Question: what uniaxial strain along x gives Au (fcc) a pressure of -1.9 GPa, within 0.4 GPa? Runs at several settings with PBE in the unnamed plane-wave code answer it. The calculations are limited to -3.72, -2.17, -0.57 and +1.25 %, and no other settings are possible.

Starting at -0.57 %, the value comes out as 0.8 GPa. The value so far is too high. Since stretching a crystal lowers the pressure in it, the next setting should lie on the side that corrects this, so the next run uses +1.25 %. It gives -1.7 GPa. This is within the tolerance, so the search stops here.